At what biaxial strain in the (001) plane does the volume per atom of HfTiS4 (Cmmm) come to 21.70 Å³, give or take 0.07 Å³? This search answers the question with PBE calculations run in VASP 6.6.1. Runs are available at 0, +1.5, +3 and +4.5 % and at no other settings.

The search opens with a run at 0 %, which gives 21.32 Å³.

The value obtained so far is too low. Since stretching a crystal usually gives it more volume, the next run uses +3 %, which gives 22.16 Å³.

At +1.5 %, the available setting closest to the linear estimate of +1.4 % from the last two runs, the result is 21.72 Å³.

This is within the tolerance, so the search is complete.